The aim is to locate the biaxial strain in the (100) plane for which the mean nearest-neighbour distance of Si (Cmcm) comes to 2.32 Å within 0.01 Å, using PBEsol in GPAW 26.7.0. We can run the calculation at -3, -1.5, 0, +1.5 and +3 % and at no other setting.

The first run, at 0 %, gives 2.34 Å. The value so far is too high, and since stretching a crystal usually moves its atoms apart, the next setting to try is −3 %, which gives 2.29 Å. Following a linear estimate based on the last two runs, the target lies near −1.2 %. The nearest available choice, −1.5 %, gives 2.32 Å. The result is within the tolerance, which ends the search after three runs.